Mean nearest-neighbour distance of KNbCu2Se4 (Ama2) as a function of biaxial strain in the (001) plane

Target: mean nearest-neighbour distance of KNbCu2Se4 (Ama2) equal to 2.5726 Å (tolerance 0.0006 Å). Varied: biaxial strain in the (001) plane. Method: MACE-MPA-0, MACE. The data set contains runs at -2.4, -1.6, -0.8 and 0 % and at no other settings.

The first run, at 0 %, gives 2.5803 Å. The current value is too high. Since stretching a crystal usually moves its atoms apart, the next setting is -0.8 %, which gives 2.5766 Å. A linear estimate based on the last two runs gives -1.66 %. The closest available setting is -1.6 %. It yields 2.5726 Å. This value meets the target within the tolerance, and the search is finished after three runs.